We looked for the strain along [111] under uniaxial stress that brings the volume per atom of SiC (zinc blende) to 10.35 Å³ (tolerance 0.02 Å³), calculating with Tersoff in LAMMPS. Calculations can only be run at the following settings: -3, -1.5, 0, +1.5 and +3 %.

The run at 0 % comes out at 10.09 Å³.
Because stretching a crystal usually gives it more volume, a result that is too low calls for a move towards +1.5 %. That run gives 10.21 Å³.
From the last two runs, a linear estimate gives roughly +3.2 %. The run at +3 %, the closest available, yields 10.34 Å³.
That is within the tolerance of the target, so the search stops here.